## Determination of the share of O replaced by S that gives CaIrO3 (Cmcm) a prescribed lattice parameter c

The lattice parameter c of CaIrO3 (Cmcm) depends on the share of O replaced by S. The setting at which it reaches 8.1845 Å, within 0.0500 Å, is located here by calculations with SevenNet-l3i5 in SevenNet 0.13.0. It should be understood that results can be obtained solely at 0, 16.7, 66.7, 83.3 and 100 %.

The first run, at 16.7 %, gives 7.5228 Å. This is too low. Since a single run does not show in which direction to proceed, a second run is made at 83.3 %. It gives 8.2104 Å. This value lies within the tolerance, so no further runs are needed. An interpolation between the runs places the exact value of 8.1845 Å at approximately 80.8 %.